Among 11 crystals of two elements, is there one whose density comes to 5.51 g/cm³, within 0.50 g/cm³? The density of each candidate is worked out in turn, using r2SCAN in VASP. Each candidate comes with a known mean atomic mass, listed here:

\begin{tabular}{lrr}
\hline
candidate & structure & mean atomic mass (u) \\
\hline
LiC & Immm & 9.48 \\
ZrBe5 & P6/mmm & 22.71 \\
Pd3As & I-4 & 98.55 \\
ScNi & CsCl type & 51.82 \\
TaW2 & Fmmm & 182.88 \\
NaO & CsCl type & 19.49 \\
CuIr & R-3m & 127.88 \\
LiCd3 & P6\_3/mmc & 86.04 \\
NaSb2 & C2/m & 88.84 \\
SbAs & R3m & 98.34 \\
Cu3Se2 & P-42\_1m & 69.72 \\
\hline
\end{tabular}

For crystals of two elements, past results indicate that the mean atomic mass and the density tend to rise together. A higher mean atomic mass therefore points to a higher density, which informs the next choice. First up is LiCd3: its density comes out at 7.29 g/cm³. That is too high, so the next candidate should have a lower mean atomic mass: Cu3Se2, with 69.72 u. It gives 6.67 g/cm³. A straight line through the last two results puts the target at a mean atomic mass of about 39.19 u. The nearest of the remaining candidates is ScNi, at 51.82 u, and it gives 5.50 g/cm³. That settles it: this is the crystal that meets the target of 5.51 g/cm³.